At which share of Si replaced by Ge does the density of Si2Sn (C2/m) come to 4.995 g/cm³, within 0.070 g/cm³? Calculations with PBE in the unnamed code answer this. Runs are available only at the following settings: 0, 25, 50, 75 and 100 %.

Starting at 50 %, the calculation gives 4.616 g/cm³.

The result falls short of the target. A second run at 100 % is needed to see which way to go, and it gives 5.244 g/cm³.

From a straight line through the two latest results, the target should be reached at roughly 80 %. At 75 %, the nearest setting available, the result is 4.947 g/cm³.

This meets the target: 75 %, with 4.947 g/cm³.